We want to know at which biaxial strain in the (0001) plane the mean nearest-neighbour distance of B5As2P3 (R3m) reaches 1.998 Å, within 0.001 Å. We answer this with PBEsol calculations in Quantum ESPRESSO 7.5. Runs are available at 0, +1, +2 and +3 % and at no other settings.

We begin at +2 % and obtain 1.992 Å.

The value obtained so far is too low. Since stretching a crystal usually moves its atoms apart, the next run uses +3 %, which gives 1.998 Å.

The result is close enough to the target of 1.998 Å, and no further runs are needed.